## Search among films with (100) faces for a crystal with a set ionisation energy

It is to be found which of 15 films with (100) faces reaches an ionisation energy of 5.162 eV to within 0.100 eV. For this, PBE calculations in SIESTA are run on one candidate at a time. Values of band gap from earlier calculations are given below for each candidate.

| candidate | crystal structure | film | band gap (eV) |
|---|---|---|---|
| Sr2HfTiO6(100) | I4/m | 11.3 Å | 2.970 |
| LiSiNO(100) | Pca2_1 | 10.5 Å | 3.564 |
| MgZn2O3(100) | C2 | 9.7 Å | 1.780 |
| BaTa2O6(100) | Pbam | 12.2 Å | 2.525 |
| TiNbO4(100) | P-42_1m | 9.5 Å | 0.155 |
| SrTiO3(100) | I4/mcm | 8.3 Å | 2.367 |
| HfO2(100) | P4_2/mnm | 9.7 Å | 4.160 |
| Sr2HfSnO6(100) | I4/m | 5.8 Å | 2.915 |
| Sc2GeTe4(100) | I-4m2 | 8.9 Å | 0.575 |
| Pd2TeSe3(100) | P2_1 | 18.2 Å | 0.433 |
| Zn4CdTe5(100) | I-4m2 | 6.6 Å | 1.778 |
| AlGa2P3(100) | Cmc2_1 | 17.5 Å | 1.601 |
| ZrO2(100) | P4_2/mnm | 4.9 Å | 4.240 |
| CsAuBr3(100) | I4/mmm | 15.9 Å | 0.997 |
| Sr4Sb2O(100) | I4/mmm | 5.0 Å | 1.386 |

In choosing candidates, use is made of earlier results for films with (100) faces, in which a higher ionisation energy was mostly found where the band gap was larger.

A first calculation was made for BaTa2O6(100), giving 5.570 eV. Since the result was too high, SrTiO3(100) was chosen next for its smaller band gap of 2.367 eV. A value of 5.872 eV was obtained. Contrary to the rule of thumb, SrTiO3(100) gave a value further from the target, which shows that the band gap does not decide the matter alone. The search was then continued. Since the result was too high, AlGa2P3(100) was chosen next for its smaller band gap of 1.601 eV. A value of 5.247 eV was obtained. The result matches the target, 5.162 eV, and this crystal is accepted. The search is completed after three runs.